Using GFN1-xTB in tblite 0.8.0, the strain along [001] under uniaxial stress is varied until the mean nearest-neighbour distance of Al4SbAsP2 (Pmm2) lies within 0.001 Å of 2.402 Å. Only the settings -1.5, 0, +1.5 and +3 % were available for the runs.

With the setting at 0 %, the first result is 2.399 Å. With the value too low, the choice of the next setting follows from the fact that stretching a crystal usually moves its atoms apart. It is +1.5 %, with a result of 2.402 Å. This is within the tolerance, and the search ends after two runs.